# Control of mean nearest-neighbour distance in MoTe2 (P6_3/mmc) by biaxial strain in the (0001) plane

This study identifies, by calculation, the biaxial strain in the (0001) plane required for the mean nearest-neighbour distance of MoTe2 (P6_3/mmc) to equal 2.788 Å within 0.002 Å. All runs use optB88-vdW as implemented in CP2K. The settings considered here are limited to -3, -1.5, 0, +1.5 and +3 %.

The first calculation, at −1.5 %, gives 2.754 Å.
The present value is too low. Because stretching a crystal usually moves its atoms apart, the appropriate next setting is 0 %, and this yields 2.764 Å.
The last two runs, joined by a straight line, indicate a setting of about +3.6 %. The nearest available choice is +3 %, returning 2.788 Å.
The target of 2.788 Å is reached at +3 %, where the value is 2.788 Å. In total, three runs were needed.